**Which biaxial strain in the (001) plane gives the target volume per atom in ZrO2 (P2_1/c)**

The question is what biaxial strain in the (001) plane brings the volume per atom of ZrO2 (P2_1/c) to 11.80 Å³, give or take 0.01 Å³. It is settled by rigid-ion Morse calculations in LAMMPS 22 Jul 2025. The available settings are 0, +0.75, +1.5 and +2.25 %, and no others.

The search begins at +2.25 %, which gives 12.10 Å³.
+1.5 % is tried next because the value so far is too high and stretching a crystal usually gives it more volume. The result is 11.99 Å³.
A straight line through the two latest points meets the target at roughly +0.20 %. Next is 0 %, the nearest available, giving 11.80 Å³.
The result is within the tolerance. The search is complete after three runs.